The search described below seeks the share of I replaced by Br at which SnH5CI3N2 (Amm2) has a volume per atom of 17.52 Å³, within 0.20 Å³, with every run done with PBEsol+D3 in SIESTA. Runs are available at 0, 33.3, 66.7 and 100 % and at no other settings, which means the setting in question can only be one of these.

Starting at 100 %, the calculation gives 16.43 Å³.

With the first run placed at an extreme setting and its result too low, the remaining choices all lay on one side of it. The search therefore continued with 66.7 %, and the result there was 17.63 Å³. This satisfies the tolerance, and the search is complete.